# Which of the crystals of space group Cmcm has the wanted density of states near the Fermi level

The target is a density of states near the Fermi level of 0.22 states/eV per atom, with a tolerance of 0.03 states/eV per atom, among 12 crystals of space group Cmcm. Each candidate is calculated separately with r2SCAN+rVV10 in VASP. Before these calculations, the structures had been relaxed with PBEsol.

Here is the mean atomic mass for all candidates, which was known beforehand.

| candidate | mean atomic mass (u) |
|---|---|
| ZrPt | 143.15 |
| CaBi2 | 152.68 |
| PbH4 | 42.25 |
| SnH4 | 24.55 |
| Ti3Sn | 65.58 |
| AlMoB | 44.58 |
| SiH4 | 6.42 |
| HfPt | 186.79 |
| AlRhRu | 76.99 |
| AlPtRu | 107.71 |
| MgBi2 | 147.42 |
| ZrSi2 | 49.13 |

In earlier results for crystals of space group Cmcm, the mean atomic mass and the density of states near the Fermi level mostly rise together. A higher mean atomic mass therefore points to a higher density of states near the Fermi level, and that guides the choice.

First up is CaBi2. Its density of states near the Fermi level comes out at 0.37 states/eV per atom.

The last result lies above the target. Going to a lower mean atomic mass, the choice is AlPtRu with 107.71 u, giving 0.81 states/eV per atom.

The result for AlPtRu moved away from the target, against the rule of thumb, so the mean atomic mass is not all that matters here. The search goes on. To bring the value down, the next candidate has a lower mean atomic mass: SnH4 (24.55 u). The result is 0.13 states/eV per atom.

Drawing a straight line through the last two results gives a mean atomic mass of roughly 35.56 u. The closest remaining match is PbH4 at 42.25 u, with a result of 0.16 states/eV per atom.

A linear estimate from the last two points places the target near a mean atomic mass of 77.65 u. The nearest candidate left is AlRhRu (76.99 u), which gives 0.95 states/eV per atom.

The straight line through the two most recent results crosses the target at a mean atomic mass of about 44.89 u. AlMoB, at 44.58 u, is the closest candidate left and gives 0.21 states/eV per atom.

With this result inside the tolerance, the search is complete after six runs.